To find the crystal among 12 crystals of space group Cm whose minimum direct gap is 1.699 eV, within 0.100 eV, the candidates were calculated one by one with GPAW at the r2SCAN level. For the structures, I used geometries that had been relaxed earlier with PBEsol. For each candidate, the mean atomic mass is already known, as shown in the table below.

| candidate | mean atomic mass (u) |
|---|---|
| Al2InAs2P | 58.27 |
| Ga5InAs6 | 76.08 |
| GaAlAs2 | 61.64 |
| Al4B2As5P | 44.59 |
| In4AsP3 | 78.39 |
| CsPTeH2O3 | 42.69 |
| Zn6Te5Se | 92.44 |
| Al2GaAs2P | 50.75 |
| AlGaIn4P6 | 61.82 |
| Al3GaO6 | 24.67 |
| Al2GaSb2As | 73.69 |
| Al3InO6 | 29.18 |

For crystals of space group Cm, earlier results indicate that a higher mean atomic mass usually goes together with a smaller minimum direct gap. This helped in deciding which candidate to try.

1. I started with Al3InO6, and its minimum direct gap comes out as 2.326 eV.
2. Since the result is too high, I chose a crystal with a higher mean atomic mass next, namely CsPTeH2O3 (42.69 u), and it gives 3.150 eV.
3. Against the rule of thumb, CsPTeH2O3 moved the result further from the target, which shows that the mean atomic mass alone does not decide the outcome, and the search goes on. Because the last result is too high, Ga5InAs6 was taken next, as its mean atomic mass of 76.08 u is higher, and the calculation gives 0.743 eV.
4. Drawing a straight line through the last two results, the target would be reached at a mean atomic mass of about 62.82 u, so the nearest remaining candidate, AlGaIn4P6 (61.82 u), was calculated next and gives 1.498 eV.
5. The last two results give a straight line that reaches the target at a mean atomic mass of roughly 58.02 u, and Al2InAs2P, whose mean atomic mass of 58.27 u is nearest among those left, gives 1.680 eV.

As this falls within the allowed deviation from 1.699 eV, this crystal is the one that was sought, and the search stopped here.